We looked for the biaxial strain in the (001) plane at which the volume per atom of ZnBi2O6 (P4_2/mnm) comes to 13.383 Å³, allowing a tolerance of 0.030 Å³. Each run used LAK in VASP 6.6.1. Bear in mind that we can only look at 0, +1, +2 and +3 %, since those are the settings for which runs can be done here.

Starting from 0 %, the first result is 13.220 Å³.

The value so far is too low. Since stretching a crystal usually gives it more volume, the next setting to try is +1 %, which gives 13.377 Å³.

That meets the target within the tolerance, which ends the search after two runs.